### Finding the biaxial strain in the (001) plane that gives TiWO4 (I-4m2) a chosen volume per atom

For TiWO4 (I-4m2), we look for the biaxial strain in the (001) plane that gives a volume per atom of 11.7 Å³ (within 0.1 Å³). Calculations with PBE in CP2K will tell us. Keep in mind that we cannot pick any setting we like. Runs exist for -1.5, 0, +1.5 and +3 % and nothing else.

First try: 0 %. This gives 11.1 Å³. So far the value is too low. Since stretching a crystal usually gives it more volume, the search moves to +1.5 %. That run gives 11.4 Å³.

Draw a straight line through the last two runs. It reaches the target at about +3.0 %. The nearest available setting is +3 %. It gives 11.7 Å³. That is within the tolerance, so the search ends.

All runs are collected in the following table. They appear in the order in which they were done.

```
strain (%)  volume per atom (Å³)
0                           11.1
1.5                         11.4
3                           11.7
```